**Matching a target elastic constant C33 among crystals of space group P4/mmm that contain oxygen**

Among 14 crystals of space group P4/mmm that contain oxygen, one with an elastic constant C33 of 305 GPa, within 10 GPa, was sought. Candidates were calculated one after another with MACE-MPA-0, using MACE.

Values of formation energy from earlier calculations were available for all candidates and are given below.

\begin{tabular}{lr}
\hline
candidate & formation energy (eV/atom) \\
\hline
CsNb2BiO7 & -2.32 \\
BaYAu2O5 & -1.61 \\
Ba3Hf2PbO9 & -2.96 \\
Ba2HfTiO6 & -3.36 \\
BaHfAl2O6 & -2.97 \\
Hf2Ag2O5 & -2.29 \\
BaSr2Ru3O9 & -1.88 \\
Sr2ZrTiO6 & -3.31 \\
NaLaNb2O6 & -2.78 \\
TiPbSO2 & -1.82 \\
BaSrHfSnO6 & -2.93 \\
Na2NbSbO6 & -2.11 \\
BaNbPO2 & -1.96 \\
BaSrTaSnO6 & -2.69 \\
\hline
\end{tabular}

In earlier results for crystals of space group P4/mmm that contain oxygen, those with a higher formation energy tended to have a lower elastic constant C33. Candidates were chosen with this in mind. First, BaSrTaSnO6 was taken, giving an elastic constant C33 of 150 GPa. A candidate with a lower formation energy was needed because the result was too low. Sr2ZrTiO6, with -3.31 eV/atom, gave 304 GPa. The search ended here, since this was the crystal that had been sought.